# Screening crystals with the rutile structure for a wanted value of minimum direct gap

I want to find, among 9 crystals with the rutile structure, one with a minimum direct gap of 3.54 eV within 0.20 eV. Each candidate is calculated separately with HSE06 in VASP 6.6.1. I took the crystal structures from earlier relaxations with PBE.

For every candidate the mean atomic mass is known beforehand:

\begin{tabular}{lr}
\hline
candidate & mean atomic mass (u) \\
\hline
MnF2 & 31.0 \\
ZnF2 & 34.5 \\
MgF2 & 20.8 \\
HfO2 & 70.2 \\
NiF2 & 32.2 \\
CaF2 & 26.0 \\
CdF2 & 50.1 \\
PbBr2 & 122.3 \\
CoF2 & 32.3 \\
\hline
\end{tabular}

In earlier results for crystals with the rutile structure, the minimum direct gap is mostly smaller when the mean atomic mass is higher. This tells me which candidate to try. I begin with CoF2 and get a minimum direct gap of 5.12 eV. The value is too high, so the next candidate is CdF2, with a higher mean atomic mass of 50.1 u. It yields 4.94 eV. Too high. I move to a higher mean atomic mass and choose HfO2 (70.2 u), which gives 5.52 eV. With HfO2 I went further from the target, contrary to the rule of thumb. The mean atomic mass alone does not decide the matter, and I go on. To bring the value down I need a higher mean atomic mass, so I calculate PbBr2 (122.3 u) and find 3.55 eV. The result is within the tolerance, so this is the crystal I wanted.